We seek, among 8 crystals of the WC type, a crystal with a Drude plasma energy of 6.2 eV. A deviation of 0.1 eV is accepted. Each candidate is calculated separately with PBE, using FLEUR MaX-R8.1. The structures used here come from an earlier relaxation with PBEsol. The table below gives the Fermi velocity of each candidate, taken from earlier calculations.

```
candidate,mean Fermi velocity (×10⁵ m/s)
LiPt,8.70
TiAl,2.95
MoP,6.29
ZnPt,7.18
AlCu,8.30
GaAg,11.74
LiPd,7.50
CdPd,7.92
```

We draw on earlier results for crystals of the WC type. In these, a higher Fermi velocity usually comes with a higher Drude plasma energy. The search is guided accordingly.

First, TiAl is calculated. Its Drude plasma energy is 4.7 eV. The result lies below the target. We therefore turn to a crystal with a higher Fermi velocity: MoP, at 6.29 ×10⁵ m/s. Its value is 5.5 eV. A linear estimate from the last two results points to a Fermi velocity near 9.21 ×10⁵ m/s. The closest candidate left is LiPt, with 8.70 ×10⁵ m/s. Its value is 6.9 eV. A straight line through the two latest results suggests a Fermi velocity of about 7.49 ×10⁵ m/s. Since LiPd lies nearest, at 7.50 ×10⁵ m/s, it is calculated next. The value is 6.3 eV. The search is complete after four runs. This is the crystal sought.